Locating the pressure at which W3MoS8 (P-6m2) attains a prescribed density

For W3MoS8 (P-6m2), the aim is to find the pressure at which the density comes to 7.55 g/cm³ within 0.03 g/cm³. Calculations with PBE+D3(BJ), carried out in GPAW 26.7.0, settle the matter. Only the settings 0, 1.5, 3 and 6 GPa are open to calculation, which means that the value in question has to be located within this fixed set.

The search opens with a run at 0 GPa, which gives 7.20 g/cm³. It is known that pressure raises the density. With the current value too low, this fixes the side on which the search must continue, and the run with 1.5 GPa returned 7.39 g/cm³. Taking the last two results as lying on a straight line gives an estimate of about 2.8 GPa for the target. The closest setting available is 3 GPa, where the calculation gives 7.54 g/cm³. This lies within the tolerance, and the search ends here.

The runs described above are collected in the following table in the order in which they were carried out.

```
pressure (GPa)	density (g/cm³)
0	7.20
1.5	7.39
3	7.54
```